**Matching a wanted formation energy within crystals that contain hafnium**

The task is to find which of 15 crystals that contain hafnium reaches a formation energy of -2.387 eV/atom ±0.100 eV/atom. Candidates are run one by one with PBE in CP2K. The mean nearest-neighbour distance of every candidate is already known from previous calculations:

| candidate | mean nearest-neighbour distance (Å) |
|---|---|
| Zr3HfO8 (R-3m) | 2.199 |
| Zr2HfCN2 (P3m1) | 2.295 |
| HfTiWMoSi4 (Pmm2) | 2.621 |
| ZrHfNO (R3m) | 2.222 |
| ZrHfGeSnO8 (Pm) | 2.021 |
| Hf3Nb3SnSb (R3) | 2.807 |
| Hf3TiO8 (Immm) | 2.025 |
| Na8HfO6 (R-3) | 2.248 |
| HfIr3 (Cu3Au type) | 2.799 |
| Li4Hf2TaV (Pmm2) | 2.752 |
| KYHf2Se6 (Amm2) | 2.720 |
| HfTi2Pb3O9 (Cmmm) | 2.118 |
| CaHf2ZnO6 (P4/mmm) | 2.199 |
| HfW4C5 (P-6m2) | 2.198 |
| HfSiO4 (Ima2) | 1.725 |

Earlier results for crystals that contain hafnium show that a larger mean nearest-neighbour distance mostly goes with a higher formation energy, which guides the choice here.

The first candidate is HfIr3, with a formation energy of -0.795 eV/atom.

Above the target. A smaller mean nearest-neighbour distance is tried with Zr2HfCN2 (2.295 Å), which gives -1.586 eV/atom.

Joining the last two results by a straight line, the target falls at a mean nearest-neighbour distance of about 1.785 Å. Next is HfSiO4, at 1.725 Å: -2.997 eV/atom.

By a linear estimate the target needs a mean nearest-neighbour distance of about 1.971 Å. I ran ZrHfGeSnO8 (2.021 Å), the nearest remaining, and got -2.445 eV/atom.

That is the one, so no further candidates need to be checked.